## The effective hole mass of crystals of three elements: a screening for a specified value

Among 11 crystals of three elements, a crystal with an effective hole mass of 0.24 mₑ, within 0.06 mₑ, is sought. Candidates are calculated one after another with PBEsol, using Quantum ESPRESSO 7.5. Structural relaxation had been performed separately, with LDA, before the values reported here were computed.

Values of the band gap from earlier calculations are available for all candidates and are collected below.

| candidate | structure | band gap (eV) |
|---|---|---|
| ScIn5N6 | P31m | 0.721 |
| Al3AsP2 | Imm2 | 1.310 |
| LiAlO2 | R-3m | 6.718 |
| Tl2TeCl6 | Fm-3m | 2.186 |
| Ga4InN5 | R3m | 0.724 |
| Mg3ZnO4 | P3m1 | 2.152 |
| Mg3ZnSe4 | P3m1 | 1.955 |
| ScInN2 | R-3m | 1.846 |
| Al2SbAs | R3m | 0.555 |
| Mg3ZnS4 | P3m1 | 2.731 |
| Al3As2P | Imm2 | 1.284 |

Earlier results for crystals of three elements show that those with a larger band gap mostly have a larger effective hole mass. This guides the choice of candidates. The first calculation concerns LiAlO2. Its effective hole mass comes out at 1.70 mₑ. Since the value exceeds the target, the next candidate should have a smaller band gap. The calculation for Mg3ZnS4, whose band gap is 2.731 eV, gives 0.59 mₑ. A straight line through the last two results puts the target at a band gap of about 1.474 eV. Of the remaining candidates, Al3AsP2 comes closest (1.310 eV), and it gives 0.31 mₑ. On a linear estimate from the last two results, the target corresponds to a band gap of about 0.955 eV. The nearest remaining candidate is Ga4InN5, with 0.724 eV. It gives 0.43 mₑ. Contrary to the rule of thumb, the calculation for Ga4InN5 moved the result away from the target. The band gap is thus not all that matters, and further candidates are examined. Because the result lies above the target, the choice falls on a crystal with a smaller band gap, namely Al2SbAs (0.555 eV). The calculated value is 0.20 mₑ. This crystal is therefore the one sought, and the search ends here.